At which thickness of a film with (110) faces does the minimum direct gap of Cs2PbCl6 (Fm-3m) reach 1.55 eV, within 0.02 eV? PBE calculations in SIESTA answer this. Calculations are available only at the following settings: 3.8, 7.6, 11.5 and 15.3 Å.

The search begins at 11.5 Å, with a result of 1.35 eV. A second run is needed to find the direction, since the value is too low. At 3.8 Å it gives 1.69 eV.

Between 3.8 Å and 11.5 Å the target is crossed, so 7.6 Å is tried next, with a result of 1.56 eV. With this value inside the tolerance, the search is complete after three runs.